The question addressed here is which biaxial strain in the (0001) plane gives Si2C3 (R3m) a mean nearest-neighbour distance of 1.7412 Å, with a tolerance of 0.0007 Å. The answer is obtained from PBEsol calculations in the unnamed code. Calculations are available only at the following settings: 0, +0.5, +1 and +1.5 %.

An initial calculation at 0 % yields 1.7323 Å.

The present value is too low. As stretching a crystal usually moves its atoms apart, the appropriate next setting is +0.5 %. The calculation at this setting gives 1.7369 Å.

Fitting a straight line to the two most recent runs gives an estimate of about +0.97 %. The nearest setting that can be used is +1 %, where the result is 1.7415 Å.

The result matches the target within the tolerance, and the workflow stops after three runs.